At which biaxial strain in the (001) plane does GaP (zinc blende) have a density of 3.873 g/cm³, within 0.010 g/cm³? Calculations with PBE in VASP 6.6.1 provide the answer. We cannot choose the setting freely, because runs are possible only at 0, +1.2, +2.4 and +3.6 %.

A first calculation at +1.2 % yields 3.957 g/cm³.
As stretching a crystal usually lowers its density, and the present value is too high, the search moves towards +3.6 %. With this setting we obtain 3.855 g/cm³.
Since the results at +1.2 % and +3.6 % bracket the target, we choose +2.4 %, which lies between them, and obtain 3.905 g/cm³.
The settings +2.4 % and +3.6 % are neighbours in the available range, and the target of 3.873 g/cm³ lies between their results, yet neither result falls within the tolerance. The closer of the two is +3.6 %, with 3.855 g/cm³. A straight line between the two results reaches the target at about +3.2 %.

All of the runs discussed so far are collected in the following table in the order they were carried out.

| strain (%) | density (g/cm³) |
|---|---|
| 1.2 | 3.957 |
| 3.6 | 3.855 |
| 2.4 | 3.905 |